# Finding the biaxial strain in the (0001) plane at which AlSb (wurtzite) reaches a target volume per atom

The question addressed here is which biaxial strain in the (0001) plane brings the volume per atom of AlSb (wurtzite) to 30.412 Å³, to within 0.050 Å³, and it is answered by a series of PBEsol calculations with VASP 6.6.1. Runs are available at 0, +0.8, +1.6 and +2.4 % and at no other setting.

At 0 %, the starting point of the search, the result is 29.319 Å³.

As the current result is too low and stretching a crystal usually gives it more volume, the search continues on the side this indicates, with +0.8 %. That run gives 29.676 Å³.

Drawing a straight line through the two most recent results, we estimate that the target is reached near +2.45 %. We therefore run at +2.4 %, the closest available setting, and obtain 30.402 Å³.

That is close enough to the target, so the search stops at this point, having taken three runs.